### On finding a specified ionisation energy among films with (110) faces

Calculations with LDA in SIESTA 5.4.2 are used to find, among 12 films with (110) faces, one with an ionisation energy of 4.455 eV within 0.100 eV. Each calculation treats a single candidate. Structural relaxation preceded the calculations and was carried out with PBE.

The band gap of each candidate is known from earlier calculations and is listed in the following table.

```json
[
  {"candidate": "MgSnAs2(110)", "crystal structure": "I-42d", "film": "4.3 Å", "band gap (eV)": 1.191},
  {"candidate": "MgO(110)", "crystal structure": "–", "film": "14 Å, Mg at the surface", "band gap (eV)": 2.114},
  {"candidate": "ScB2N3(110)", "crystal structure": "C2/m", "film": "7.6 Å", "band gap (eV)": 2.064},
  {"candidate": "Pb6Te2SeS3(110)", "crystal structure": "P2/m", "film": "7.6 Å", "band gap (eV)": 0.667},
  {"candidate": "Sc4AlN5(110)", "crystal structure": "I4/mmm", "film": "8.9 Å", "band gap (eV)": 0.328},
  {"candidate": "Sc3InN4(110)", "crystal structure": "P4/mmm", "film": "6.8 Å", "band gap (eV)": 1.042},
  {"candidate": "MgCO3(110)", "crystal structure": "Pnma", "film": "4.7 Å", "band gap (eV)": 3.942},
  {"candidate": "Si(110)", "crystal structure": "Ia-3", "film": "11.8 Å, H-capped", "band gap (eV)": 0.162},
  {"candidate": "GeSe2(110)", "crystal structure": "I-42d", "film": "15.0 Å", "band gap (eV)": 1.337},
  {"candidate": "ScAsO4(110)", "crystal structure": "I4_1/amd", "film": "9.7 Å", "band gap (eV)": 2.941},
  {"candidate": "GaN(110)", "crystal structure": "zinc blende", "film": "8.0 Å", "band gap (eV)": 1.431},
  {"candidate": "AlAs(110)", "crystal structure": "zinc blende", "film": "10.1 Å", "band gap (eV)": 0.795}
]
```

In earlier results for films with (110) faces, the band gap and the ionisation energy mostly rise together, a larger band gap corresponding to a higher ionisation energy. This trend directs the search. The first calculation, for MgCO3(110), yields an ionisation energy of 6.806 eV. The result exceeds the target. The next candidate is therefore ScB2N3(110), whose band gap is smaller at 2.064 eV. Its result is 5.073 eV. A linear estimate from the last two results puts the target near a band gap of 1.394 eV. The closest remaining candidate is GaN(110), with 1.431 eV, which yields 5.972 eV. Against the expected tendency, GaN(110) lies further from the target than the previous candidate. The band gap is thus not the only factor, and the search goes on. Since the value is too high, the search moves to a smaller band gap and takes Si(110) (0.162 eV), which yields 4.493 eV. This crystal is therefore the one sought, and the search ends.